## Finding the pressure that gives LaC2 (I4/mmm) a chosen elastic constant C12

At which pressure does the elastic constant C12 of LaC2 (I4/mmm) reach 125.1 GPa, within 3.0 GPa? We answer this with PBEsol calculations in VASP. The setting must come from the list 0, 2.5, 5, 7.5 and 10 GPa, as these are the only values at which a run is possible.

The first run, at 7.5 GPa, gives 139.6 GPa.

The result lies above the target. Since a single run does not show the direction, we try 5 GPa next and obtain 124.0 GPa. With this value inside the tolerance, the search stops. It takes two runs in all.